The search covers 10 crystals of space group R3m, looking for a minimum optical phonon frequency of 234.02 cm⁻¹ with a tolerance of 2.00 cm⁻¹. Each candidate is calculated separately with PET-MAD-S 1.6+D3(BJ) in UPET 0.3.1.

The table below lists the mean nearest-neighbour distance of every candidate, taken from earlier calculations.

| candidate | mean nearest-neighbour distance (Å) |
|---|---|
| LuAgNF | 2.30 |
| GaSe | 2.45 |
| AlGa3In3P7 | 2.39 |
| GaS | 2.33 |
| AlBiTeSe2 | 2.76 |
| Al5Sb2P3 | 2.43 |
| AlGa3In3As7 | 2.48 |
| GaTe | 2.55 |
| Al2O3 | 1.86 |
| AlGaSbAs | 2.50 |

Earlier results for crystals of space group R3m show that those with a larger mean nearest-neighbour distance mostly have a lower minimum optical phonon frequency, and this guides the choice of candidates.

The search opens with GaS, at 73.94 cm⁻¹. A value that is too low calls for a smaller mean nearest-neighbour distance, so Al2O3, whose mean nearest-neighbour distance is 1.86 Å, is calculated next, giving 233.17 cm⁻¹. The search therefore ends here, with this crystal as the one sought.